Selecting from crystals that contain nitrogen by effective hole mass

Which of 11 crystals that contain nitrogen has an effective hole mass of 0.46 mₑ, within 0.04 mₑ? The effective hole mass is calculated with LAK in VASP, one candidate at a time. Relaxation of the structures was done earlier, using r2SCAN. Previous calculations provide the band gap for all candidates:

```
candidate   structure  band gap (eV)
ScB4N5            R3m          1.714
ScInN2         P4/nmm          1.108
YScN2          P4/nmm          0.658
Y3Sc4N7            Cm          0.677
Sc4AlN5          Immm          0.861
ScAlN2             Cm          3.305
Sc2Al3B3N8         Pm          2.777
AlIn2BN4          I-4          2.092
Sc2AlGa2N5        R3m          2.009
Ta3SbN4O4          Cm          2.873
YScIn2N4           Pm          1.882
```

Previous results for crystals that contain nitrogen suggest a link: a larger band gap mostly comes with a larger effective hole mass. The choice of candidates follows this. AlIn2BN4 is calculated first. The result is 1.14 mₑ. The value lies above the target, so the next candidate needs a smaller band gap. YScN2, with 0.658 eV, gives 0.39 mₑ. A straight line through the last two results reaches the target at a band gap near 0.792 eV. Next is Sc4AlN5, closest at 0.861 eV, which gives 0.40 mₑ. Joining the last two results by a straight line suggests a band gap of about 2.079 eV. Sc2AlGa2N5, at 2.009 eV, is the nearest remaining candidate and gives 0.78 mₑ. A straight line through the last two results puts the target at a band gap of about 1.042 eV. Of the remaining candidates, ScInN2 comes nearest, with 1.108 eV, and gives 0.53 mₑ. No match was found. Judging by the results so far and the rule behind the search, the band gap of the wanted crystal should lie between 0.861 eV and 1.108 eV. No candidate left to try has a band gap in that interval. The closest was Sc4AlN5, at 0.40 mₑ.